The aim here is to find at which biaxial strain in the (0001) plane the volume per atom of Al4As3P (R3m) comes to 22.8 Å³, within 0.1 Å³. I answer this with PET-MAD-S 1.6 calculations in UPET 0.3.1. Calculations can be carried out only at the following settings: -3, -1.5, 0, +1.5 and +3 %.

The first run, at -3 %, gave 21.3 Å³. The value obtained so far was too low. Since stretching a crystal usually gives it more volume, I chose 0 % as the next setting, which gave 22.3 Å³. The last two runs, joined by a straight line, point to about +1.5 %. At +1.5 %, the closest available setting, I obtained 22.8 Å³. This lies within the tolerance around the target of 22.8 Å³, so I ended the search after three runs.